For TiSnC2 (R-3m), the pressure giving a density of 6.578 g/cm³ within 0.010 g/cm³ is searched for, using PBE as implemented in SIESTA 5.4.2. The settings considered here are restricted to 0, 1.5, 3 and 6 GPa.

The search is begun at 0 GPa, where 6.525 g/cm³ is found. It is known that pressure raises the density. With the current value too low, the calculation was therefore repeated at 1.5 GPa, which yielded 6.579 g/cm³.

With this value, the target of 6.578 g/cm³ is met within the tolerance, so the search was ended after two runs. By interpolation between the runs, the target of exactly 6.578 g/cm³ is placed at about 1.47 GPa.